### Tuning the lattice parameter c of In3CuAg2Au9 (P3m1) by pressure

To establish the pressure that gives In3CuAg2Au9 (P3m1) a lattice parameter c of 16.782 Å, within 0.020 Å, a series of MACE-MPA-0 calculations is run in MACE. Calculations are available only at 0, 2, 4, 6 and 8 GPa.

Initially, a run is made at 8 GPa. It returns 16.592 Å. Because pressure usually shortens the lattice parameters, a value that is too low points to 6 GPa as the next setting. This run gives 16.681 Å. The last two results, joined by a straight line, point to about 3.7 GPa. The nearest available setting is used, at 4 GPa, and gives 16.783 Å. This satisfies the tolerance. The search therefore ends, having required three runs in total.